# Screening crystals of space group R-3m for a target effective hole mass

To find a crystal among 11 crystals of space group R-3m whose effective hole mass equals 0.7 mₑ within 0.1 mₑ, we calculated the effective hole mass candidate by candidate using PBE in VASP. Values of the minimum direct gap for all candidates are available from earlier calculations and are listed below.

```
candidate   minimum direct gap (eV)
NaLi7O4                         2.5
MgCN2                           4.6
Sc3GaN4                         1.6
Ta3Al3N8                        1.6
Mg8ZnCdO10                      2.2
BaSr2P2O8                       5.5
LiLuO2                          4.3
CdPb3S4                         0.7
Y3Ga2N5                         0.9
AgBiO2                          2.0
Li4AuF5                         1.1
```

The choice of candidates was guided by earlier results for crystals of space group R-3m, in which a larger minimum direct gap mostly goes together with a larger effective hole mass. The search started with MgCN2, whose effective hole mass comes out as 1.2 mₑ. As the value lies above the target, the search continued with NaLi7O4, which has a smaller minimum direct gap of 2.5 eV and gives 3.2 mₑ. The value for NaLi7O4 departs further from the target, against the expected trend, so the minimum direct gap evidently does not determine the outcome on its own. We nevertheless continued the search. As the value lies above the target, the search continued with CdPb3S4, which has a smaller minimum direct gap of 0.7 eV and gives 0.3 mₑ. Going by a linear estimate through the last two results, the target lies at a minimum direct gap near 0.9 eV. Among the remaining crystals, Y3Ga2N5 is closest with 0.9 eV, and it gives 0.4 mₑ. As the value lies below the target, the search continued with Sc3GaN4, which has a larger minimum direct gap of 1.6 eV and gives 0.7 mₑ. Its value matches the target of 0.7 mₑ within the tolerance, so this is the crystal that was sought.